The aim is to identify which of 11 crystals of two elements has a density of 9.5 g/cm³ within 0.2 g/cm³. Candidates are calculated one after another with BP86 in GPAW.

The following table gives the known mean atomic mass of every candidate.

| candidate | mean atomic mass (u) |
|---|---|
| GaAs (wurtzite) | 72.32 |
| ZnO (wurtzite) | 40.69 |
| PtTe2 (CdI2 type) | 150.09 |
| SiC (wurtzite) | 20.05 |
| InAs (wurtzite) | 94.87 |
| MoTe2 (P6_3/mmc) | 117.05 |
| GaP (wurtzite) | 50.35 |
| RuB2 (Pmmn) | 40.90 |
| TiO2 (P4_2/mnm) | 26.62 |
| SrAl4 (I4/mmm) | 39.11 |
| CdS (wurtzite) | 72.23 |

For crystals of two elements, it is known from earlier results that a higher mean atomic mass is mostly accompanied by a higher density. This trend is used to select the next candidate.

1. A first calculation is made for CdS, yielding 4.6 g/cm³.
2. A higher mean atomic mass is sought in the next candidate because the last result lies below the target. This leads to PtTe2, with 150.09 u, which gives 9.5 g/cm³.

The target is thereby met within the tolerance, and this crystal is taken as the one looked for.